The task is to find the strain along [0001] under uniaxial stress that brings the minimum direct gap of KSrCO3F (P-6m2) to 4.587 eV. A deviation of up to 0.007 eV is accepted. We use r2SCAN in the unnamed plane-wave code. Only the settings 0, +1.5, +3 and +4.5 % are available for runs.

We start at 0 %. The result is 4.724 eV.

The search started from an extreme setting. That run gave a value that was too high. All remaining settings therefore lie on one side. The next choice was +3 %, which gave 4.633 eV.

A linear estimate from the last two runs points to about +4.5 %. We run the closest setting, +4.5 %, and get 4.586 eV.

The result lies within the tolerance. No further runs are needed.